This search uses PBE in VASP to find out at which thickness of a film with (11-20) faces the mean nearest-neighbour distance of TaC (P6_3mc) comes to 2.046 Å, within 0.002 Å. For this, the options are 3.4, 5.1, 6.9 and 8.6 Å, with nothing outside that list.

We start at 6.9 Å, which gives 2.037 Å. The result falls short of the target. To see which way to go, a second run at 3.4 Å follows, giving 2.015 Å. The last step went the wrong way, so the next run is at 8.6 Å, on the other side. It gives 2.046 Å. That falls within tolerance, which finishes the search in three runs.